Selecting a crystal by volume per atom from a set of crystals of space group I-4m2 that contain oxygen

In this exercise we search among 12 crystals of space group I-4m2 that contain oxygen for one whose volume per atom is 9.90 Å³ within 0.10 Å³. Each candidate is calculated in turn with r2SCAN in the unnamed plane-wave code. Before any calculation, the mean atomic mass of all candidates is known. It is listed below.

```
candidate   mean atomic mass (u)
LaTa2AgO7                  65.52
ZrHfTi2O8                  41.12
CsTlOs4O12                 71.68
LuNbSi2O8                  37.67
CsKOs4O12                  62.50
Li2MgZrO4                  24.18
La3Ge2N3O4                 55.67
HfTiO4                     48.39
LuNbGe2O8                  45.09
Ca2CrWO8                   37.00
La3Si2N3O4                 48.24
LiLaNb2O7                  40.33
```

Earlier results give a useful hint here. For crystals of space group I-4m2 that contain oxygen, a higher mean atomic mass mostly goes together with a larger volume per atom, so we can use the mean atomic mass of each candidate to guide the choice.

For LuNbSi2O8, our first candidate, the result is 10.84 Å³. Since the result is too high, we choose Li2MgZrO4, whose mean atomic mass of 24.18 u is lower. The calculation gives 9.91 Å³. With this result the search ends, since the crystal matches the target of 9.90 Å³.